The aim is to find the pressure at which the volume per atom of NbMoTe2Se2 (P-6m2) reaches 20.3 Å³, within 0.1 Å³. Calculations with LDA in GPAW are used to answer this. Because the runs were restricted to 0, 1.5, 3 and 4.5 GPa, intermediate settings are not considered here.

The first run, at 0 GPa, gives 22.0 Å³. Given that pressure lowers the volume per atom, and that the present value is too high, the setting 1.5 GPa follows. Its result is 21.3 Å³. According to a linear estimate from the last two runs, the target lies at about 3.6 GPa. A run at the nearest available setting, 3 GPa, gives 20.7 Å³. Drawing a straight line through the two most recent results puts the target near 4.0 GPa. The closest setting that can be used, 4.5 GPa, yields 20.3 Å³. At 4.5 GPa, the result of 20.3 Å³ lies within the tolerance, so the search is complete after four runs.